**Volume per atom of VWSi2Ge2 (P4/mmm) as a function of biaxial strain in the (001) plane**

The aim is to establish the biaxial strain in the (001) plane for which the volume per atom of VWSi2Ge2 (P4/mmm) lies within 0.040 Å³ of 13.498 Å³. To this end, runs at several settings were made with PBEsol in Quantum ESPRESSO. It should be understood that results can be obtained solely at -2, -1, 0, +1 and +2 %.

At +1 %, the starting point, the result is 13.944 Å³.
The value obtained so far is too high. Since stretching a crystal usually gives it more volume, the next run is made at -1 %, which gives 13.520 Å³.
The deviation from the target is within the tolerance, and the search ends here.